The question: which of 11 crystals of space group P3m1 that contain nitrogen has a density of 4.39 g/cm³, within 0.10 g/cm³? The density is calculated with MS2 in GPAW, for one candidate at a time. The mean atomic mass is already known for every candidate. It is listed below.

| candidate | mean atomic mass (u) |
|---|---|
| Al2GaP2N | 33.3 |
| YScN2 | 40.5 |
| ScCuNF | 35.4 |
| GaInN2 | 53.1 |
| ScGaN2 | 35.7 |
| ScInN2 | 46.9 |
| AlCuNF | 30.9 |
| ScAlN2 | 25.0 |
| GaAlN2 | 31.2 |
| GaBN2 | 27.1 |
| CuBiNF | 76.4 |

In crystals of space group P3m1 that contain nitrogen, mean atomic mass and density mostly move together. Those with a higher mean atomic mass tend to have a higher density. We choose with this in mind.

Start with Al2GaP2N. The calculated density is 3.25 g/cm³. The value falls short. We choose ScInN2 next, since its mean atomic mass, 46.9 u, is higher. It gives 5.23 g/cm³. The last two results, joined by a straight line, point to a mean atomic mass of roughly 41.1 u. Next: YScN2 (40.5 u), result 4.39 g/cm³. The search ends here. This crystal is the one.